The aim was to find the share of Bi replaced by Sc at which the lattice parameter b of BiSbTe2Se (single layer) reached 7.4352 Å, within 0.0100 Å. This was determined by calculations with PBE in VASP. Runs were possible only at the following settings: 0, 25, 50, 75 and 100 %.

The search began at 50 %, where the result was 7.3024 Å. Being too low, the result called for a second run, since one run alone did not indicate the direction. At 25 %, the value was 7.3849 Å. A straight line through the last two results reached the target at about 10 %. The nearest available setting was 0 %, which gave 7.4285 Å. This value satisfied the tolerance set for the target, and the search finished after three runs in total.